The aim is to find the strain along [001] under uniaxial stress at which Ba3SrZr2O8 (Amm2) attains a minimum direct gap of 3.792 eV (tolerance 0.007 eV). Calculations with r2SCAN in VASP 6.6.1 are used to answer this. Only the settings -1.5, 0, +1.5 and +3 % are accessible to the calculations.

The first run, at -1.5 %, gives 3.654 eV. An extreme setting was used for the first run, and the resulting value fell short of the target. The remaining settings all lie on one side of it. Of these, +1.5 % came next and gave 3.751 eV.

A linear estimate from the last two results places the target near +2.8 %. At +3 %, the closest setting available, the value is 3.787 eV. At +3 %, the result of 3.787 eV lies within the tolerance, and the search ends after three runs.